Effect of biaxial strain in the (001) plane on the in-plane stress of HfO2 (P4_2/nmc)

At which biaxial strain in the (001) plane does the in-plane stress of HfO2 (P4_2/nmc) reach −9.9 GPa, within 1.0 GPa? Calculations with PBEsol in VASP answer this. The data set covers -1.6, -0.8, +0.8 and +1.6 % and no other settings.

The first run, at +1.6 %, gives 9.4 GPa. The value so far is too high. Since more stretching needs more tensile stress, the next run uses −0.8 %. It gives −5.1 GPa. A straight line through the last two runs reaches the target at about −1.59 %. The nearest available setting is −1.6 %. It gives −10.4 GPa. This is within the tolerance. The search ends here.